A longitudinal speed of sound of 5.0 km/s, within 0.1 km/s, is sought among 11 crystals of space group P-3m1, calculating the candidates one by one with PBE in the unnamed plane-wave code.

Already known for each candidate is the mean atomic mass, listed as follows.

| candidate | mean atomic mass (u) |
|---|---|
| AuPtSn2 | 157.37 |
| Fe3Co2Ni | 57.35 |
| ZnNiSn2 | 90.37 |
| HfMoCN | 75.11 |
| CuPtSn2 | 124.01 |
| LuInCu2O4 | 60.11 |
| CuAuSn2 | 124.48 |
| ScGaAu2O4 | 71.58 |
| Sn3Te2S | 107.23 |
| AgPtSn2 | 135.09 |
| BaSr2MgGe2O8 | 43.58 |

Earlier results for crystals of space group P-3m1 show that those with a higher mean atomic mass mostly have a lower longitudinal speed of sound. The choice of candidate follows this rule.

1. For ZnNiSn2, the first candidate, the longitudinal speed of sound comes out as 3.9 km/s.
2. The result is too low, which points to a lower mean atomic mass. The next candidate is therefore LuInCu2O4, with a mean atomic mass of 60.11 u, and it gives 5.0 km/s.

This crystal matches the target, and the search ends here.